At what pressure is the maximum zone-centre phonon frequency without LO shift of ScAl3 (Cu3Au type) 349.4 cm⁻¹, to within 3.0 cm⁻¹? We find out with PBEsol calculations in the unnamed plane-wave code. Runs are possible only at 0, 2.5, 5 and 10 GPa.

The first try uses 0 GPa and yields 337.3 cm⁻¹.

The first run sits at an end of the available range, and its value is too low. This leaves settings on one side only. The next run uses 2.5 GPa and gives 351.5 cm⁻¹. With this result inside the tolerance, the search ends. It takes two runs in all.